**Search over biaxial strain in the (001) plane for a target basal-plane product of resistivity and mean free path in Mo (bcc)**

Goal: a basal-plane product of resistivity and mean free path of 5.638 ×10⁻¹⁶ Ω m² (within 0.020 ×10⁻¹⁶ Ω m²) for Mo (bcc), reached by changing the biaxial strain in the (001) plane. Calculations were done with LDA in Elk. We did not relax the structures again. They had been relaxed earlier with PBEsol. The possible settings were -1.6, -0.8, +0.8 and +1.6 %, and runs were restricted to these.

The search began at -0.8 %. The result was 5.716 ×10⁻¹⁶ Ω m². The value was above the target. Since the direction was not yet known, we tried +0.8 % next and got 5.937 ×10⁻¹⁶ Ω m².

Drawing a straight line through the last two results put the target near -1.36 %. The closest setting we could use was -1.6 %. It gave 5.648 ×10⁻¹⁶ Ω m². The value was within the tolerance, so we stopped after three runs.